Target: a band gap of 0.79 eV for Al3Ga5Se8 (P3m1), within 0.02 eV. Variable: biaxial strain in the (0001) plane. Method: PBE+D3(BJ) in GPAW. Only the following settings are available: 0, +1, +2 and +3 %.

The first run is at +1 %. It gives 0.94 eV. This is too high. One run does not show the direction. A second run at 0 % gives 1.01 eV. By a linear estimate the target lies near +3.1 %. The nearest setting available is +3 %. Result: 0.57 eV. Between +1 % and +3 % the value crosses the target. The run at +2 % gives 0.78 eV. That meets the tolerance, and the search stops after four runs. By interpolation, the value would be exactly 0.79 eV at about +1.94 %.